The goal is a crystal with a band gap of 5.206 eV, within 0.200 eV, from a pool of 9 crystals that contain potassium. Calculations with PBE+SOC, run in SIESTA 5.4.2, check the candidates one by one. Before these calculations, the crystal structures were relaxed with PBE. What is known in advance is the mean atomic mass of each candidate, given in the following table.

| candidate | structure | mean atomic mass (u) |
|---|---|---|
| K2SrSnCl6 | P4/mmm | 49.72 |
| K2HgSnCl6 | P4/mmm | 61.02 |
| K2SnPbCl6 | P4/mmm | 61.68 |
| KI | CsCl type | 83.00 |
| KGaF4 | I-4m2 | 30.80 |
| KHf2BiO6 | Amm2 | 70.11 |
| KScF4 | I-4m2 | 26.67 |
| Rb2K2PCl | R-3m | 52.59 |
| KAlF4 | I-4m2 | 23.68 |

Within crystals that contain potassium, earlier results link a higher mean atomic mass to a smaller band gap in most cases. That link steers the choice. We begin with K2SnPbCl6. Its band gap comes out as 0.589 eV. The result lies below the target. We move to a crystal with a lower mean atomic mass, KAlF4 (23.68 u), and get 6.364 eV. If the last two results are joined by a straight line, the target falls at a mean atomic mass of roughly 31.30 u. Of the remaining crystals, KGaF4 (30.80 u) is nearest, and it yields 5.126 eV. This crystal meets the target, and the search stops here.